At which biaxial strain in the (0001) plane does Na2LiCuSe2 (P-6m2) have an in-plane stress of -1.201 GPa, to within 0.100 GPa? Calculations with PW91 in SIESTA are used to answer this. At present, the calculations can be carried out at -1, -0.5, +0.5 and +1 % only.

Starting at +0.5 %, the calculation gives 0.528 GPa. At present the value is too high. Physics tells us that more stretching needs more tensile stress, so -1 % comes next. Its result is -1.175 GPa. That is close enough to -1.201 GPa, and the search stops after two runs.